Among 10 crystals with the fluorite structure, one with a minimum optical phonon frequency of 70.5 cm⁻¹, within 7.0 cm⁻¹, is to be found. Candidates are calculated one at a time with r2SCAN in VASP 6.6.1. Values of mean nearest-neighbour distance from earlier calculations are given for each candidate in the table below.

<table>
<tr><th>candidate</th><th>mean nearest-neighbour distance (Å)</th></tr>
<tr><td>RuSi2</td><td>2.44</td></tr>
<tr><td>PtPb2</td><td>2.93</td></tr>
<tr><td>AuSb2</td><td>2.96</td></tr>
<tr><td>NiW2</td><td>2.48</td></tr>
<tr><td>CdF2</td><td>2.34</td></tr>
<tr><td>ZrO2</td><td>2.20</td></tr>
<tr><td>HfO2</td><td>2.18</td></tr>
<tr><td>MgF2</td><td>2.12</td></tr>
<tr><td>TiH2</td><td>1.91</td></tr>
<tr><td>TiO2</td><td>2.08</td></tr>
</table>

Among crystals with the fluorite structure, a larger mean nearest-neighbour distance has mostly gone with a lower minimum optical phonon frequency in earlier results. The choice is guided by this.

MgF2 is calculated first. Its minimum optical phonon frequency comes out as 270.6 cm⁻¹.

The result is too high, so a crystal with a larger mean nearest-neighbour distance is taken next: CdF2, with 2.34 Å. It gives 234.8 cm⁻¹.

To bring the result down, NiW2 is calculated next, with a larger mean nearest-neighbour distance of 2.48 Å. It gives 125.0 cm⁻¹.

The value lies above the target. A larger mean nearest-neighbour distance is therefore sought, and PtPb2, at 2.93 Å, gives 91.5 cm⁻¹.

Too high. Next comes AuSb2, whose mean nearest-neighbour distance is larger (2.96 Å). Result: 74.0 cm⁻¹.

The target of 70.5 cm⁻¹ is met by this crystal. The search is complete after five runs.